At which biaxial strain in the (010) plane does the mean nearest-neighbour distance of Si3GeSn4 (Pmm2) come to 2.5781 Å, within 0.0030 Å? This is determined with PET-OMat-S in UPET. Runs exist for -2.4, -1.2, 0, +1.2 and +2.4 % and for no other setting.

The calculation at +2.4 % comes first and gives 2.6248 Å.

The result is too high. It is known that stretching a crystal usually moves its atoms apart, which points to 0 %. The run at 0 % gives 2.5953 Å.

From a straight line through the last two results, the target lies at about −1.4 %. We run at −1.2 %, the nearest setting available, and obtain 2.5787 Å.

The result matches the target of 2.5781 Å within tolerance, and no further runs are needed.